### The elastic constant C33 across crystals of space group R-3m and the search for a desired value

There are 13 crystals of space group R-3m to choose from, and the aim is an elastic constant C33 of 69.28 GPa, within 9.00 GPa. Each candidate's elastic constant C33 is computed separately at the PBE level in VASP.

For each candidate the mean nearest-neighbour distance has been computed before, and the results are set out here.

| candidate | mean nearest-neighbour distance (Å) |
|---|---|
| LiSbO2 | 2.339 |
| CsRbBr2 | 3.573 |
| Cd2SeS | 2.794 |
| CsRbF2 | 2.937 |
| SiC | 1.762 |
| SiGe | 2.392 |
| Cs2Rb2PI | 3.562 |
| Cs2Rb2PCl | 3.475 |
| Li2TaCo3O8 | 1.932 |
| Sr2NF | 2.641 |
| AgAu | 2.923 |
| Ba2TeO | 3.068 |
| CsRbCl2 | 3.413 |

The choice is guided by earlier results for crystals of space group R-3m, in which the elastic constant C33 is mostly lower where the mean nearest-neighbour distance is larger.

1. The calculation for Sr2NF, the first candidate, yields 84.17 GPa.
2. The value lies above the target, and AgAu, whose mean nearest-neighbour distance of 2.923 Å is larger, is tried next. The result is 171.69 GPa.
3. That AgAu moves the result away from the target indicates that the mean nearest-neighbour distance is only a partial guide. The search is continued. The next candidate, CsRbCl2, has a larger mean nearest-neighbour distance, namely 3.413 Å, since the last result was too high. Its value is 19.50 GPa.
4. Of the candidates not yet calculated, Ba2TeO, with a mean nearest-neighbour distance of 3.068 Å, lies nearest to the linear estimate of 3.253 Å. It gives 71.83 GPa.

The target of 69.28 GPa is matched to within the tolerance, and the search among the crystals stops here.